### A target defect formation energy among point defects in crystals that contain tin

Suppose we want a crystal with a defect formation energy of −1.23 eV, give or take 0.30 eV, among 14 point defects in crystals that contain tin. We calculate the defect formation energy of the candidates one by one with MACE-MPA-0, using MACE 0.3.16. We begin with what earlier calculations tell us: the outward shift of the neighbours of every candidate, shown in the table below.

```
candidate   crystal structure                                                              defect  mean outward shift of neighbours (Å)
Zn2HgSn3P6              P-4m2                                  P-on-Zn antisite, cell of 24 atoms                                 −0.13
Al2Cd3SnO8                 Cm                          Cd vacancy (site 2 of 3), cell of 27 atoms                                  0.09
Ca3SnO                  Pm-3m                                        Sn vacancy, cell of 34 atoms                                  0.05
SiSn                      R3m                   Si-on-Sn antisite (site 3 of 5), cell of 30 atoms                                 −0.19
Tl2SnAs2S6                P-3                                         S vacancy, cell of 32 atoms                                 −0.20
Sr2HfSnO6                I4/m                           O vacancy (4-fold site), cell of 29 atoms                                 −0.04
Zn2GeSnO6                  R3                                        Sn vacancy, cell of 39 atoms                                  0.13
SnC                  wurtzite                                         C vacancy, cell of 35 atoms                                 −0.08
Rb2Sn2O3                 R-3m                                         O vacancy, cell of 27 atoms                                  0.05
Zn2SnO4                spinel                                        Zn vacancy, cell of 27 atoms                                  0.15
SnO2                 P4_2/mnm  O vacancy, +3% biaxial strain in the (001) plane, cell of 23 atoms                                 −0.01
SiSn3C4                 P-43m                                 Si-on-Sn antisite, cell of 32 atoms                                 −0.22
MgCdSn2O6                  R3                                 Mg-on-Cd antisite, cell of 40 atoms                                 −0.12
Li5Sn2                   R-3m                Li vacancy (next to 5 Li and 3 Sn), cell of 27 atoms                                 −0.16
```

For point defects in crystals that contain tin, earlier results show that the outward shift of the neighbours and the defect formation energy mostly rise together, so that a larger outward shift of the neighbours goes with a higher defect formation energy. We used this trend to pick the next candidate.

We start with the C vacancy in SnC. Its defect formation energy is 1.23 eV. We need to bring the value down, so the next crystal should have a smaller outward shift of the neighbours. We pick the Si-on-Sn antisite in SiSn (−0.19 Å) and get 0.35 eV. This is too high, so we next take a crystal with a smaller outward shift of the neighbours: the Si-on-Sn antisite in SiSn3C4, whose outward shift of the neighbours is −0.22 Å. It gives −1.38 eV. So this is the crystal that was sought, and the search ends at this point.